### Finding the pressure at which Zr2Ni (I4/mcm) reaches a target volume per atom

Which pressure gives Zr2Ni (I4/mcm) a volume per atom of 18.10 Å³, within 0.04 Å³? Runs with PBE in VASP 6.6.1 are carried out until this is settled. The setup permits calculations at 0, 1.5, 3 and 6 GPa, and no other values can be chosen.

The first run, at 3 GPa, gives 18.01 Å³.

The value obtained so far is too low. Since pressure lowers the volume per atom, the next run uses 1.5 GPa, which gives 18.22 Å³.

No available setting meets the tolerance. The target of 18.10 Å³ falls between the results for the neighbouring settings 1.5 GPa and 3 GPa, and the closest result is that of 3 GPa, namely 18.01 Å³. Linear interpolation between the two places the target at about 2.4 GPa.